InOF (Fddd): the minimum direct gap as a function of the biaxial strain in the (010) plane

At which biaxial strain in the (010) plane does the minimum direct gap of InOF (Fddd) reach 1.304 eV, within 0.010 eV? Calculations with PBE in VASP 6.6.1 are used to find out. Only the settings -0.75, 0, +0.75 and +1.5 % can be computed.

A first calculation at 0 % yields 1.377 eV. The value is above the target, but the direction of change is not yet known. At -0.75 %, a second run gives 1.452 eV.

The last two runs, joined by a straight line, meet the target near +0.73 %. Of the available settings, +0.75 % is closest. It gives 1.299 eV. This meets the tolerance. The search is complete.